Calculations with LDA in CP2K were used to determine at which strain along [1-100] under uniaxial stress the mean nearest-neighbour distance of Sn4Se3S5 (R3m) comes to 2.587 Å, within 0.001 Å. Runs are available at -2.25, -1.5, -0.75 and 0 % and at no other settings, which means the setting in question can only be one of these.

Starting at −1.5 %, the calculation gives 2.578 Å. It is known that stretching a crystal usually moves its atoms apart. With the current value too low, this pointed the search toward 0 %, and the run there gave 2.587 Å. That is close enough to 2.587 Å to fall within the tolerance, and no further runs were needed.